# Search for the biaxial strain in the (001) plane that gives Ba2SeS (P4/mmm) the wanted mean nearest-neighbour distance

At which biaxial strain in the (001) plane does the mean nearest-neighbour distance of Ba2SeS (P4/mmm) reach 3.2433 Å, within 0.0020 Å? This was determined with MACE-MPA-0+D3(BJ) calculations in MACE. Only the settings 0, +1.2, +2.4 and +3.6 % were accessible in the calculations.

A value of 3.2276 Å is obtained in the first run, at +2.4 %. This is below the target, and since a single run does not show which direction to take, a second run follows at +1.2 %, giving 3.2419 Å. Since this is within the tolerance, no further runs are needed, and the search is complete after two runs.